We now use ABINIT and G0W0@LDA to find out at what biaxial strain in the (001) plane the minimum direct gap of CsPbCl3 (cubic perovskite) comes to 3.0 eV, allowing a tolerance of 0.1 eV. These calculations start from crystal structures that had been relaxed with another method, namely PBEsol. Runs are possible at -3, -2, -1 and 0 %, and at no other settings in between or beyond these.

The first run, at −3 %, gives 2.6 eV.

Our first run sat at one end of the range of settings, and the value it gave was too low. The only way forward is towards the other end, so we try −1 % next and obtain 3.0 eV. This is near enough to 3.0 eV, so we stop after two runs.